Search among crystals that contain selenium for a prescribed band gap

Among 13 crystals that contain selenium, a crystal with a band gap of 0.7 eV, within 0.1 eV, was sought. The band gap was calculated for one candidate at a time with HSE06 in the unnamed code. Prior to these calculations, the crystal structures were relaxed with PBEsol.

For all candidates, the mean atomic mass is already known and is given in the following table.

```json
[
  {"candidate": "MoSe3O12 (P4)", "mean atomic mass (u)": 32.8},
  {"candidate": "NbBiSe4 (Cmmm)", "mean atomic mass (u)": 103.0},
  {"candidate": "Ca2TeSe (P-6m2)", "mean atomic mass (u)": 71.7},
  {"candidate": "MnSeO4 (Cmcm)", "mean atomic mass (u)": 33.0},
  {"candidate": "InCuSe2 (I-42d)", "mean atomic mass (u)": 84.1},
  {"candidate": "Zr2Hf2TiSe10 (R-3m)", "mean atomic mass (u)": 91.8},
  {"candidate": "Ge6Se7S5 (P1)", "mean atomic mass (u)": 63.8},
  {"candidate": "Cu8SeSO2 (F-43m)", "mean atomic mass (u)": 54.3},
  {"candidate": "Hg3Pb3Te4Se2 (P3m1)", "mean atomic mass (u)": 157.6},
  {"candidate": "PdSe2 (Pa-3)", "mean atomic mass (u)": 88.1},
  {"candidate": "ZnCd3SeS3 (R3m)", "mean atomic mass (u)": 72.2},
  {"candidate": "Zn5Se2S3 (R3m)", "mean atomic mass (u)": 58.1},
  {"candidate": "TiNb2VSe8 (Cm)", "mean atomic mass (u)": 76.4}
]
```

For crystals that contain selenium, earlier results indicate that the band gap tends to be smaller when the mean atomic mass is higher. This was used to select the next candidate. The search starts with Ca2TeSe, which gives 2.5 eV. This is above the target, so a crystal with a higher mean atomic mass was chosen next: NbBiSe4, whose mean atomic mass is 103.0 u. It gives 0.0 eV. Linear estimate: a mean atomic mass of about 94.2 u. Nearest remaining candidate: Zr2Hf2TiSe10, with 91.8 u. Result: 0.0 eV. Too low. Moving to a lower mean atomic mass, the next candidate is ZnCd3SeS3 (72.2 u), which yields 2.2 eV. A straight line through the last two points reaches the target at a mean atomic mass of about 85.6 u. Among the candidates not yet calculated, InCuSe2 (84.1 u) is closest and yields 0.7 eV. The result matches the target of 0.7 eV within the tolerance, so this is the crystal sought.